Calculations with optB86b-vdW in VASP 6.6.1 are used to find the pressure that brings the band gap of H7C11N (P2_1/c) to 1.960 eV within 0.010 eV. Prior to these calculations, all structures were relaxed with HSE06+D3. Calculations are available only at the following settings: 0, 1, 2 and 4 GPa.

The search begins at 2 GPa, which gives 2.054 eV.

The value is too high, and one run alone does not indicate the direction of change. A second run at 1 GPa gives 2.110 eV.

Using a linear estimate from the last two runs, the target lies at about 3.7 GPa. The nearest available setting, 4 GPa, gives 1.964 eV.

The result is close enough to the target, and the search stops after three runs.